# A wanted band gap for LaB3O6 (C2/c) by adjusting the biaxial strain in the (001) plane

Calculations with PBEsol in VASP are used to find the biaxial strain in the (001) plane at which the band gap of LaB3O6 (C2/c) equals 4.913 eV within 0.010 eV. Only the settings -1.2, 0, +1.2 and +2.4 % are available for calculation, and no values in between can be run.

The search begins at 0 %, with a result of 5.009 eV. Too high, but the direction is not yet clear from a single run. A second run at +2.4 % gives 4.788 eV.

The last two runs, joined by a straight line, point to about +1.0 %. At +1.2 %, the nearest available setting, the result is 4.906 eV. Since the result is within the tolerance, the search ends.